This search varies the strain along [110] under uniaxial stress for HgZnTe2 (P-4m2). The target is a volume per atom of 31.052 Å³, give or take 0.007 Å³. The calculations use PBEsol in VASP. Runs are possible only at -2.25, -1.5, -0.75 and 0 %.

A run at 0 % comes first. It gives 31.101 Å³. So far the result is too high. Since stretching a crystal usually gives it more volume, the next run uses −1.5 %. The result is 31.003 Å³. By a linear estimate, the target lies at about −0.75 %. The next run is at −0.75 %, the nearest available setting. It yields 31.050 Å³. This is close enough to the target of 31.052 Å³. The search is complete.